The aim is to find, among 8 crystals of the CdI2 type, one with a density of states near the Fermi level of 0.33 states/eV per atom to within 0.01 states/eV per atom. Candidates are calculated one after another using PBEsol in Elk. The crystal structures were relaxed beforehand with PBE.

For all candidates, the mean atomic mass is known already, as listed here.

```
candidate	mean atomic mass (u)
SrSi2	47.93
IrTe2	149.14
Al2Ge	42.20
Al2Ga	41.23
CaSi2	32.08
TiTe2	101.02
BaSi2	64.50
PtTe2	150.09
```

Earlier results for crystals of the CdI2 type show that those with a higher mean atomic mass mostly have a higher density of states near the Fermi level, and this guides the choice. First in line is IrTe2. Its calculated density of states near the Fermi level is 0.61 states/eV per atom. A lower mean atomic mass is needed after this high result, and SrSi2, at 47.93 u, is calculated next, giving 0.21 states/eV per atom. A linear estimate puts the target at a mean atomic mass of about 78.29 u. Of the remaining crystals, BaSi2 is nearest, at 64.50 u, and it yields 0.33 states/eV per atom. With this value inside the tolerance, the search is complete after three runs.